Among 10 crystals that contain cobalt, we look for one with a degree of spin polarisation near the Fermi level of 61 % within 3 %. The degree of spin polarisation near the Fermi level is calculated for one candidate at a time with LDA in GPAW. The geometries used here come from an earlier relaxation with r2SCAN.

Below, each candidate is listed with its known mean atomic mass.

| candidate | structure | mean atomic mass (u) |
|---|---|---|
| TaAlCo6 | P-6m2 | 70.2 |
| CoNi2Ir3Si3 | P3m1 | 93.0 |
| HfCoPtSi2 | Cmme | 97.7 |
| MnCo2Ge | Heusler | 61.4 |
| Co6NiPt | P-6m2 | 75.9 |
| Al4CoPtIr2 | Cmmm | 93.3 |
| CsCoCl3 | P6_3/mmc | 59.6 |
| Co2Sn | P6_3/mmc | 78.9 |
| Co2As | P4/nmm | 64.3 |
| InCo2 | P6_3/mmc | 77.6 |

We rely on a trend found in earlier results for crystals that contain cobalt. A higher mean atomic mass there mostly comes with a lower degree of spin polarisation near the Fermi level. This trend informs which candidate to try. The first candidate is MnCo2Ge, with a degree of spin polarisation near the Fermi level of 84 %. Too high a result calls for a higher mean atomic mass. The candidate TaAlCo6, at 70.2 u, gives 48 %. A straight line through the last two results puts the target at a mean atomic mass of about 67.0 u. Of the remaining candidates, Co2As comes nearest, with 64.3 u. It gives 59 %. The crystal therefore meets the target. No further candidates were examined.